The aim is to find the biaxial strain in the (001) plane giving VCrNi8 (P4/m) a density of 8.865 g/cm³, accurate to 0.020 g/cm³. Each run is a PBEsol calculation in the unnamed code. Only the settings -2.4, -1.2, 0, +1.2 and +2.4 % are available for runs.

The first run, at +1.2 %, gives 8.929 g/cm³. So far the result is too high, and we know that stretching a crystal usually lowers its density. That points to +2.4 % as the next setting. It gives 8.856 g/cm³. The result lies within the tolerance, which ends the search after two runs.